# Finding a crystal with a set minimum direct gap among crystals of space group I-42d

Among 8 crystals of space group I-42d, which reaches a minimum direct gap of 5.470 eV to within 0.100 eV? VASP 6.6.1 calculations with r2SCAN0, one candidate at a time, will tell. All crystal structures had been relaxed with PBE before these calculations. For all candidates, the mean atomic mass is known in advance:

```json
[
  {"candidate": "Si2GeN4", "mean atomic mass (u)": 26.40},
  {"candidate": "HfSi2N4", "mean atomic mass (u)": 41.53},
  {"candidate": "ZrSi2N4", "mean atomic mass (u)": 29.06},
  {"candidate": "GaCuS2", "mean atomic mass (u)": 49.35},
  {"candidate": "CuBiS2", "mean atomic mass (u)": 84.16},
  {"candidate": "Si2PbN4", "mean atomic mass (u)": 45.63},
  {"candidate": "ScCuS2", "mean atomic mass (u)": 43.16},
  {"candidate": "AlCuS2", "mean atomic mass (u)": 38.66}
]
```

Earlier results for crystals of space group I-42d show that those with a higher mean atomic mass mostly have a smaller minimum direct gap. This guides the choice of candidates.

The first candidate is GaCuS2, with a minimum direct gap of 2.805 eV. Too low, so next comes a crystal with a lower mean atomic mass: Si2GeN4, at 26.40 u. It gives 5.779 eV. A straight line through the last two results gives a target mean atomic mass of about 28.78 u. ZrSi2N4, at 29.06 u, is the closest one left and yields 5.469 eV. That is the crystal sought. Search complete after three runs.